Finding a crystal with a given formation energy among crystals that contain aluminium

We look for a crystal among 14 crystals that contain aluminium whose formation energy is -1.52 eV/atom, to within 0.05 eV/atom. Candidates are calculated one by one with PET-MAD-S 1.6 in UPET 0.3.1. We already have the volume per atom of every candidate from earlier calculations. These values are:

```
candidate            volume per atom (Å³)
Al2AsP (Cm)                        21.689
Al2GaInN4 (Pm)                     11.855
TiAl4Cu (I4/mmm)                   18.384
Ti3AlB (Pm-3m)                     15.481
NbAlRu2 (Heusler)                  14.595
Al3InN4 (Cm)                       11.623
NaLiAl2S4 (P3m1)                   21.509
Al4GaP4N (Imm2)                    18.245
Al5GaIn2As8 (I-4m2)                24.187
AlN (rock salt)                     8.235
YSc2AlN4 (Cm)                      11.434
Al5In3N8 (P3m1)                    12.271
Al5GaSb4As2 (Pm)                   27.103
Al4Sb3P (Cm)                       27.013
```

Among crystals that contain aluminium, a larger volume per atom has mostly gone with a higher formation energy in earlier results. We use this to pick the next candidate.

1. First we calculate Al5In3N8, which gives -0.96 eV/atom.
2. Since the result exceeds the target, the next choice is AlN, whose volume per atom of 8.235 Å³ is smaller. It yields -1.49 eV/atom.

The search therefore ends with this crystal.